**The mean nearest-neighbour distance of Mg3ZnO4 (R3m) as a function of biaxial strain in the (0001) plane**

At what biaxial strain in the (0001) plane is the mean nearest-neighbour distance of Mg3ZnO4 (R3m) equal to 2.121 Å, within 0.002 Å? We settle this with MACE-MPA-0 calculations in MACE. Calculations can be done at -1, 0, +1 and +2 % and at no other settings.

Starting at 0 %, we obtain 2.132 Å.

We are too high at the moment. Recall that stretching a crystal usually moves its atoms apart. Following that, we try -1 % next, which gives 2.121 Å. This is within the tolerance, and no further runs are needed.